### A crystal with a set density, sought among crystals of three elements

We look among 10 crystals of three elements for one with a density of 3.61 g/cm³, within 0.10 g/cm³. The candidates are calculated one after the other with revPBE+D3(BJ), using SIESTA.

The candidates, with their known mean atomic mass, are listed in the following table.

```json
[
  {"candidate": "Al2CdS4", "structure": "spinel", "mean atomic mass (u)": 42.09},
  {"candidate": "Na2CO3", "structure": "C2/m", "mean atomic mass (u)": 17.66},
  {"candidate": "In4Sb3P", "structure": "P-43m", "mean atomic mass (u)": 106.94},
  {"candidate": "CsPbI3", "structure": "P4/mbm", "mean atomic mass (u)": 144.16},
  {"candidate": "CsGeI3", "structure": "P4/mbm", "mean atomic mass (u)": 117.25},
  {"candidate": "Al2InAs3", "structure": "P3m1", "mean atomic mass (u)": 65.59},
  {"candidate": "ZnAu2O4", "structure": "I4_1/amd", "mean atomic mass (u)": 74.76},
  {"candidate": "Na3Li2F5", "structure": "R-3m", "mean atomic mass (u)": 17.78},
  {"candidate": "CaZn2As2", "structure": "P-3m1", "mean atomic mass (u)": 64.14},
  {"candidate": "Al2SeS", "structure": "P-3m1", "mean atomic mass (u)": 41.25}
]
```

Within crystals of three elements, earlier calculations suggest that a higher mean atomic mass usually comes with a higher density. That tendency guides which candidate is tried next.

Starting with Na3Li2F5, we obtain a density of 2.73 g/cm³. That is too low, so the next candidate is a crystal with a higher mean atomic mass: Al2SeS, whose mean atomic mass is 41.25 u. It gives 3.06 g/cm³. The last two results, taken on a straight line, point to a mean atomic mass of about 80.37 u. We therefore take ZnAu2O4, whose mean atomic mass of 74.76 u is nearest, and obtain 8.87 g/cm³. From the last two results, a straight line suggests a mean atomic mass of about 44.42 u. The remaining candidate closest to this is Al2CdS4 (42.09 u), giving 3.66 g/cm³. The result fits the target, so this is the crystal in question. In all, four runs were made.